For ZrO2 (P4_2/nmc), the strain along [110] under uniaxial stress is sought at which a static permittivity of 46.7 is obtained, with a tolerance of 0.4. All runs were carried out with PBEsol in VASP. Only the settings -2.25, -1.5, -0.75 and 0 % could be sampled in the runs.

A first run at 0 % gives 50.0.

A value that was too high was obtained at the extreme setting used first, so that only one side of the range was left to be searched. The calculation with -0.75 % gave 47.0.

This result meets the target within the tolerance. The search was accordingly concluded, two runs having been made in all.